Among 10 crystals of space group R3m, we look for an effective hole mass of 0.165 mₑ within 0.020 mₑ, calculating one candidate after another with r2SCAN+rVV10 in VASP 6.6.1. Before these calculations, all structures were relaxed with a different method, PBE+D3(BJ). The table lists the minimum direct gap for each candidate, taken from earlier calculations.

```
candidate  minimum direct gap (eV)
Sb2Te2S                        0.5
Sb2TeSeS                       0.6
SbAsTeSe2                      0.4
BiSb3S6                        0.4
ZnSiN2                         1.1
GaInS2                         1.3
MoTeSe                         1.4
InSbTeSe2                      1.1
WMoS4                          1.7
ZrHfI2N2                       2.3
```

In earlier results for crystals of space group R3m, the minimum direct gap and the effective hole mass mostly rose together, with a larger minimum direct gap matching a larger effective hole mass. This informs which candidate comes next.

Starting with SbAsTeSe2, we obtain 0.095 mₑ.

Since the value is below the target, we turn to Sb2Te2S, with a larger minimum direct gap of 0.5 eV. It returns 0.121 mₑ.

The result falls short of the target. We move to a larger minimum direct gap and take Sb2TeSeS (0.6 eV), which yields 0.175 mₑ.

The target is met by Sb2TeSeS, at 0.175 mₑ.